### Finding the share of Lu replaced by La that gives CsLuS2 (R-3m) a target mean nearest-neighbour distance

The aim here is to find the share of Lu replaced by La at which CsLuS2 (R-3m) has a mean nearest-neighbour distance of 2.866 Å, within 0.006 Å, using PBEsol calculations in the unnamed code. Calculations can be carried out only at 0, 33.3, 66.7 and 100 %, so any answer is restricted to these settings.

A first calculation at 100 % returns 3.041 Å. The first run used a setting at the end of the available range, and its result was too high. Only settings on one side therefore remain, and the next to try is 33.3 %, which gives 2.884 Å.

This moves towards the target without reaching it. Continuing in the same direction, 0 % gives 2.870 Å. This lies within the tolerance, so the search ends.